**Selecting among crystals with the wurtzite structure by band gap**

Among 13 crystals with the wurtzite structure, the task is to find one with a band gap of 2.81 eV, within 0.10 eV. The band gap is calculated with r2SCANh in VASP, one candidate at a time. Before these calculations, the structures were relaxed with PBEsol.

The known mean atomic mass of all candidates is listed below.

| candidate | mean atomic mass (u) |
|---|---|
| GaAs | 72.32 |
| SiGe | 50.36 |
| AlAs | 50.95 |
| ZnO | 40.69 |
| CdS | 72.23 |
| GaP | 50.35 |
| AlP | 28.98 |
| SiSn | 73.40 |
| InAs | 94.87 |
| AlSb | 74.37 |
| InP | 72.90 |
| BN | 12.41 |
| MgTe | 75.95 |

For crystals with the wurtzite structure, earlier results indicate that the band gap is mostly smaller where the mean atomic mass is higher. The choice of candidates follows this trend.

First, GaAs is calculated, giving 1.48 eV.

The result is below the target. We therefore move to a crystal with a lower mean atomic mass, namely AlAs (50.95 u), which gives 2.58 eV.

A linear estimate puts the target at a mean atomic mass of about 46.48 u. Of the remaining crystals, GaP comes closest with 50.35 u, and its calculation gives 2.28 eV.

The result for GaP moved away from the target, against the rule of thumb, so the mean atomic mass does not settle the matter on its own. The search continues. Since the value is too low, the next choice is AlP, with a lower mean atomic mass of 28.98 u. The result is 2.81 eV.

This crystal meets the requirement, and the search ends here.